Finding the biaxial strain in the (001) plane that gives Sr2HfSnO6 (P4/m) a chosen band gap

This part searches for a value of the biaxial strain in the (001) plane that brings the band gap of Sr2HfSnO6 (P4/m) to 3.22 eV. Results within 0.02 eV count as a match. The method is PBEsol, and the program is GPAW 26.7.0. Results can be computed for -1, 0, +1 and +2 %, but not for any other setting.

The search begins at 0 %. Here the result is 3.57 eV. So far the value is too high. A single run cannot show the direction. The next run is at −1 %. It gives 3.70 eV. The last two runs define a straight line. This line reaches the target at roughly +2.7 %. The run at the nearest setting, +2 %, gives 3.23 eV. This value is close enough to 3.22 eV. No further runs are needed.

The table below lists all runs described above, in the order they were made.

\begin{tabular}{lr}
\hline
strain (\%) & band gap (eV) \\
\hline
0 & 3.57 \\
-1 & 3.70 \\
2 & 3.23 \\
\hline
\end{tabular}